The aim is to find the share of Ni replaced by Co at which the lattice parameter c of Ni4Si3Ge (Pm) reaches 5.809 Å, to within 0.020 Å. This is determined from calculations with LDA in CP2K. Calculations are available only at 0, 25, 50, 75 and 100 %.

A first run at 25 % yields 5.624 Å. As the result is too low and the direction is not yet known, a further run is made at 75 %. This gives 5.807 Å. The result is within the tolerance, and no further runs are needed.